## Matching a required band gap within a set of films that contain gallium

Calculations with PBE in CP2K were run on one candidate at a time to find which of 13 films that contain gallium had a band gap of 1.89 eV, within 0.10 eV.

Earlier calculations had already given mean nearest-neighbour distance for every candidate. These values are listed below.

```
candidate         crystal structure                     film  mean nearest-neighbour distance (Å)
GaInN2(010)                  Pmc2_1                   11.8 Å                                 2.01
GaInAsP(11-20)                 P3m1                    6.1 Å                                 2.47
AgGaS2(110)                   I-42d                    4.1 Å                                 2.29
ZrGa3(100)                   I4/mmm                    9.7 Å                                 2.77
Al3GaO6(100)                      –  12 Å, Ga at the surface                                 1.81
Al2GaP2N(100)                 I-4m2                    7.3 Å                                 2.11
GaCuSe2(110)                  I-42d                    3.9 Å                                 2.38
Al2GaAs2P(11-20)               P3m1                    7.9 Å                                 2.41
AlGaSbP(11-20)                 P3m1                    6.1 Å                                 2.44
ScGaIn2N4(010)                    –   9 Å, Ga at the surface                                 2.23
GaInAu(111)                       –   7 Å, In at the surface                                 2.72
ScAlGaN3(010)                  Imm2                    6.6 Å                                 2.09
LaGa2Bi3(001)                     –  10 Å, Ga at the surface                                 3.17
```

For films that contain gallium, earlier results indicated that band gap mostly fell as mean nearest-neighbour distance rose, with a larger mean nearest-neighbour distance giving a smaller band gap. Candidates were chosen accordingly.

Starting with GaInAu(111), the result was 0.00 eV.

To bring the value up toward the target, ScAlGaN3(010) was taken next for its smaller mean nearest-neighbour distance of 2.09 Å. The result was 1.89 eV.

The tolerance was met with this crystal, and the search ended.